We want the strain along [010] under uniaxial stress at which GaHO2 (Pnma) has a minimum direct gap of 5.24 eV, within 0.01 eV. The calculations for this are done with HSE06@PBE in GPAW. Keep in mind that the structures were first relaxed with PBEsol, and only then were the values calculated with another method. For this question, the runs are limited to -0.75, 0, +0.75 and +1.5 %. Other settings cannot be computed here.

We start at 0 % and get 5.38 eV. We are above the target, and one run is not enough to know the direction. So the next run is at +0.75 %, and it gives 5.32 eV. The linear estimate from the last two runs is about +1.75 %. The closest setting we can use is +1.5 %, which gives 5.24 eV. We have hit the target of 5.24 eV closely enough, so no more runs are needed. In total the search took three runs.